The task was to find a crystal with a density of 3.485 g/cm³, within 0.200 g/cm³, among 14 crystals that contain oxygen. Calculations used PBEsol in VASP 6.6.1, one crystal after another. For each candidate, the mean atomic mass was known in advance. The table gives it.

```
candidate    structure  mean atomic mass (u)
ZnAl2GeO6       P4/mmm                    29
La2GaRuO6         I4/m                    54
Sr2Cu3O5          Immm                    45
NbGaO4            C2/m                    38
AlGaO3             R3c                    29
Zn2AlIn3O8        R-3m                    45
LaYV2O8          I-4m2                    38
YSc3B4O12          R32                    23
BaSc2ZrO6        I-42m                    41
HfTi2PbO6       P4/mmm                    58
Ca6GeSnO2       P4/mmm                    46
Mg2WMoH4O10         P1                    27
HfTi2WO8            P2                    49
Cr2TlBiO6         Pmm2                    61
```

For crystals that contain oxygen, earlier data linked mean atomic mass and density. A higher mean atomic mass mostly came with a higher density. That guided which candidate we tried.

The search began with LaYV2O8, which gave 4.513 g/cm³. The result was above the target. We chose ZnAl2GeO6, whose mean atomic mass was lower at 29 u. It gave 4.603 g/cm³. ZnAl2GeO6 did not follow the rule. Its result moved away from the target. Mean atomic mass alone did not decide the outcome. We continued. To lower the result, the next crystal has a lower mean atomic mass: YSc3B4O12, 23 u, giving 3.552 g/cm³. This was the crystal we were looking for. The search stopped.